## Finding the biaxial strain in the (100) plane that gives MgCd2Te2S (Imm2) the wanted volume per atom

The goal is a volume per atom of 31.772 Å³ for MgCd2Te2S (Imm2), with a tolerance of 0.070 Å³, and the setting we vary is the biaxial strain in the (100) plane. Each run is a PBE calculation in VASP. We can only run the calculation at a fixed set of settings, namely 0, +1, +2 and +3 %.

At 0 %, the first calculation comes out at 31.604 Å³.

The value so far is too low. We know that stretching a crystal usually gives it more volume, so the next setting should lie on the side that corrects this. That points to +1 %, which gives 31.968 Å³.

The search stops with no setting found. The two neighbours 0 % and +1 % bracket the target, 31.772 Å³, but both results are outside the tolerance. We report 0 % as the closest, at 31.604 Å³, and note that a straight line between the two results reaches the target at about +0.5 %.